Search over 9 crystals that contain phosphorus for an effective hole mass of 2.88 mₑ within 0.03 mₑ. Method: vdW-DF-C09 in SIESTA, one candidate per run. The geometries come from an earlier relaxation with PBEsol. Band gap for each candidate, from earlier calculations:

| candidate | structure | band gap (eV) |
|---|---|---|
| B2PN | I-42d | 2.328 |
| Al2Ga4SbP5 | Cm | 0.627 |
| AlBP2 | P-4m2 | 0.570 |
| AlIn3As2P2 | Cm | 0.693 |
| AlInP2 | P-4m2 | 1.539 |
| Ga5In3P8 | Pm | 1.118 |
| Ca2MgP2H4O10 | P-1 | 5.609 |
| GaAlP2 | P-4m2 | 1.488 |
| B6P | R-3m | 2.452 |

The choice is guided by earlier results for crystals that contain phosphorus: a larger band gap mostly means a larger effective hole mass.

1. First: Ga5In3P8, giving 0.22 mₑ.
2. Too low. Next is Ca2MgP2H4O10, whose band gap is larger (5.609 eV). Result: 2.89 mₑ.

This crystal is therefore the answer, found after two runs.